Which biaxial strain in the (001) plane gives ZrFe2 (cubic Laves) the wanted mean nearest-neighbour distance

To find the biaxial strain in the (001) plane at which ZrFe2 (cubic Laves) has a mean nearest-neighbour distance of 2.575 Å (within 0.002 Å), I ran PBEsol calculations in VASP. We can run the calculations at -1.5, -1, -0.5 and 0 % and at no other setting.

The first run, at 0 %, gives 2.587 Å.

So far the value is too high. The next setting follows from the fact that stretching a crystal usually moves its atoms apart, which points to -0.5 %. Its result is 2.575 Å.

That is within the tolerance, so the search stops here.